The aim was to find the pressure at which the electron mean free path at 300 K of Ti2InC (P6_3/mmc) reached 19.0 nm within 0.1 nm. This was determined from PBEsol calculations in the unnamed plane-wave code. The grid of settings comprised 0, 2.5, 5, 7.5 and 10 GPa only.

The search began at 7.5 GPa, where the value was 19.8 nm.

As the first result lay above the target and its dependence on the setting was not yet known, the next run was made at 5 GPa. This gave 19.5 nm.

According to a linear estimate based on the last two runs, the target lay at about 0.8 GPa. The next run was therefore made at 0 GPa, giving 18.6 nm.

A linear estimate from the last two runs placed the target near 2.2 GPa, so the next run was made at 2.5 GPa, the closest available setting. It gave 19.1 nm.

The value was within the tolerance, and the search was complete after four runs.